Here's the question. We have 13 crystals of space group R3m. Which one has a minimum direct gap of 2.74 eV, within 0.10 eV? We calculate the minimum direct gap with revTPSS in VASP, one candidate at a time. Each candidate has a known formation energy from earlier calculations. They are listed below.

| candidate | formation energy (eV/atom) |
|---|---|
| CdPb4Te4Se | -0.3940 |
| Mg4Se3S | -1.3506 |
| AlBiO3 | -2.1967 |
| CdPbSeS | -0.5316 |
| GePbTeS | -0.2942 |
| In2AsP | -0.1587 |
| HgPb4Te4Se | -0.3217 |
| Sc3AlInN5 | -1.3487 |
| BeSnAs2 | -0.1202 |
| Y3AlInN5 | -1.1932 |
| Al2AsP | -0.5139 |
| BaSrBrN | -1.3278 |
| SiC | -0.3688 |

For crystals of space group R3m, a higher formation energy mostly goes with a smaller minimum direct gap. That is what earlier results show. So it guides our choice.

First candidate: BaSrBrN. Result: 1.58 eV. Too low. So next we want a lower formation energy. That's AlBiO3, at -2.1967 eV/atom. It gives 2.78 eV. That is close enough to 2.74 eV. We are done after two runs.